# Finding the strain along [001] under uniaxial stress that gives Zn2SiGeN4 (Pc) its wanted mean nearest-neighbour distance

For Zn2SiGeN4 (Pc), we search for the strain along [001] under uniaxial stress that brings the mean nearest-neighbour distance to 1.840 Å, within 0.001 Å. Each run uses PET-MAD-S 1.6 in UPET. Only the settings -2.4, -1.2, 0, +1.2 and +2.4 % are available for a run, and the search stays within them.

We start at -2.4 % and obtain 1.838 Å. The current result is too low. Since stretching a crystal usually moves its atoms apart, the next run moves to 0 %, which gives 1.843 Å. A linear estimate from the last two runs puts the target near -1.4 %. We run the nearest available setting, -1.2 %, and obtain 1.840 Å. This meets the target of 1.840 Å within the tolerance, after three runs in total.